Screening crystals of four elements for a given band gap

Among 11 crystals of four elements, which reaches a band gap of 1.110 eV to within 0.200 eV? Calculations with VASP 6.6.1 at the HSEsol level, one crystal at a time, decide it. All crystal structures had been relaxed with PBE before these calculations.

The known mean atomic mass of each candidate:

| candidate | mean atomic mass (u) |
|---|---|
| AlIn2AsP2 (P3m1) | 65.58 |
| Al3As2PO12 (C2) | 25.21 |
| Ba2ZrPbO6 (P4/mmm) | 66.91 |
| SrHfAl2O6 (Imm2) | 41.61 |
| Ba2HfTiO6 (P4/mmm) | 59.70 |
| K2SnI3Br3 (Fmm2) | 90.81 |
| Sr2HfTiO6 (P4/mmm) | 49.76 |
| Sr2ScTaO6 (Pmm2) | 49.71 |
| Cu2H2SO (Pm) | 29.53 |
| Li2MgMn3O8 (R-3m) | 23.64 |
| Ge2BiSbSe5 (Cm) | 96.76 |

For crystals of four elements, earlier results mostly pair a higher mean atomic mass with a smaller band gap, and this guides the search. Starting with Ba2HfTiO6, the band gap comes out as 3.646 eV. Since the value is too high, we pick Ge2BiSbSe5 with its higher mean atomic mass (96.76 u) and obtain 0.602 eV. A straight line through the last two results puts the target at a mean atomic mass of about 90.58 u. Closest among those left is K2SnI3Br3 (90.81 u), which gives 1.197 eV. This lies close enough to the target of 1.110 eV, which makes this crystal the answer.